Using the unnamed code with rVV10, we calculate the maximum zone-centre phonon frequency without LO shift of 11 crystals of space group P3m1, one at a time, looking for a value of 246.26 cm⁻¹ within 6.00 cm⁻¹. From previous calculations we already know the mean nearest-neighbour distance of each candidate. These values are collected in the following table.

```
candidate   mean nearest-neighbour distance (Å)
AlGaSbAs                                   2.56
TiSnSe2S2                                  2.59
GePbSe3                                    2.80
W2TeSe3                                    2.61
GeBiSb3S7                                  2.75
GeBiSb3Se7                                 2.88
ScGe2SbSe5                                 2.78
Zr2SeS3                                    2.61
MgZrGe2O5                                  2.05
HfSnSe2S2                                  2.65
Pt2TeSe2S                                  2.58
```

In earlier results for crystals of space group P3m1, crystals with a larger mean nearest-neighbour distance have usually had a lower maximum zone-centre phonon frequency without LO shift. The search makes use of this trend.

1. The search begins with GePbSe3, for which the result is 197.05 cm⁻¹.
2. The result is below the target, so we move to a crystal with a smaller mean nearest-neighbour distance. We choose GeBiSb3S7 (2.75 Å), which gives 266.38 cm⁻¹.
3. A linear estimate from the last two results suggests a mean nearest-neighbour distance of about 2.76 Å. Among those left, ScGe2SbSe5 is nearest, with 2.78 Å. Its result is 249.50 cm⁻¹.

This is the crystal we were looking for, so the search stops here.